# Finding the thickness of a film with (100) faces that gives CdHgS2 (Pna2_1) its wanted band gap

At which thickness of a film with (100) faces does the band gap of CdHgS2 (Pna2_1) reach 1.4 eV, within 0.1 eV? Calculations with PBEsol in the unnamed plane-wave code answer this. The available runs use 3.6, 7.2, 10.8 and 14.3 Å, and nothing lies in between.

The search begins at 10.8 Å, which gives 0.9 eV. Too low, and with only one run we cannot yet choose a direction. At 3.6 Å, the second run yields 1.4 eV. That is close enough to the target of 1.4 eV, and the search ends here.